Biaxial strain in the (001) plane as a handle on the strain normal to the plane of Sr2RuO4 (I4/mmm)

We look for the biaxial strain in the (001) plane that gives Sr2RuO4 (I4/mmm) a strain normal to the plane of 0.77 %, within 0.10 %, using MACE-MPA-0 calculations in MACE. Runs can only be set up at the following settings: -1.6, -0.8, +0.8 and +1.6 %.

Starting at -1.6 %, the result is 1.53 %.

So far the result is too high, and it is known that a crystal that is stretched in a plane usually gets thinner across it. The search therefore continues with -0.8 % and obtains 0.76 %.

This result lies within the tolerance, and the search ends here.